This section looks for the share of Se replaced by S at which the mean nearest-neighbour distance of PbSe2 (I4/mcm) is 2.45 Å, within 0.01 Å. All runs use PBEsol in the unnamed plane-wave code. The accessible settings are limited to 0, 25, 50, 75 and 100 %, and no intermediate values can be run.

The search starts at 50 %, which gives 2.51 Å. A second run at 75 % is needed, as the value is too high and one point does not show the direction. It gives 2.45 Å. The search is complete, since this value is within the tolerance.